I looked for the pressure that brings the volume per atom of Ti3Al2Mo3C4 (P-3m1) to 12.043 Å³, within 0.030 Å³, using r2SCAN in GPAW and trying one setting after another. Bear in mind that the calculations can be set up at 0, 4, 8 and 12 GPa and at no other settings.

The first setting was 0 GPa, with a result of 12.502 Å³. Since the value was too high and pressure lowers the volume per atom, the sensible next step was 4 GPa. It gave 12.262 Å³. Drawing a straight line through the last two results puts the target at roughly 7.7 GPa. The closest setting I could use was 8 GPa, and there the result was 12.044 Å³. Since this lies within the tolerance, the search was complete after three runs.